Ca2LaPC (P4mm): setting the in-plane stress by means of the biaxial strain in the (001) plane

The question is at which biaxial strain in the (001) plane the in-plane stress of Ca2LaPC (P4mm) reaches −0.7 GPa, within 0.1 GPa. Calculations with r2SCAN in VASP provide the answer. Only the settings -1.5, -0.75, +0.75 and +1.5 % can be examined, as the runs are restricted to these values.

At +0.75 %, the initial run yields 0.6 GPa. It is known that more stretching needs more tensile stress. As the result so far was too high, the search continued with −1.5 %, yielding −1.3 GPa. From the last two runs, a linear estimate puts the target at roughly −0.79 %. The closest setting that can be used is −0.75 %, where the value is −0.7 GPa. This is close enough to the target of −0.7 GPa, and the search ended after three runs.